**Looking through crystals that contain indium for the right maximum zone-centre phonon frequency without LO shift**

The task here is to pick out, from 9 crystals that contain indium, one with a maximum zone-centre phonon frequency without LO shift of 237.6 cm⁻¹ to within 20.0 cm⁻¹. The maximum zone-centre phonon frequency without LO shift is calculated one crystal after another, using PET-OMAD-S in UPET 0.3.1.

The table lists the volume per atom of each candidate, known from previous calculations.

| candidate | structure | volume per atom (Å³) |
|---|---|---|
| Li2InAg | Heusler | 16.34 |
| Li3GaIn | R3m | 16.58 |
| InSe | I4/mcm | 26.42 |
| AlIn2As3 | I-4m2 | 26.32 |
| Ga2InP3 | P3m1 | 21.86 |
| In3BAs2P2 | R3m | 23.11 |
| AlGa2In3N6 | P3m1 | 13.27 |
| Sc2InBN4 | R-3m | 10.05 |
| In5AuSe8 | F-43m | 25.93 |

Earlier results for crystals that contain indium show that those with a larger volume per atom mostly have a lower maximum zone-centre phonon frequency without LO shift. That guides which candidate to try.

I started with Li3GaIn, which gives a maximum zone-centre phonon frequency without LO shift of 368.2 cm⁻¹.

Too high. Going to a larger volume per atom, I picked Ga2InP3 (21.86 Å³), which gives 360.4 cm⁻¹.

That's too high, so next is a crystal with a larger volume per atom: In5AuSe8, at 25.93 Å³. It gives 222.5 cm⁻¹.

This result fits, so this crystal is the answer and the search ends.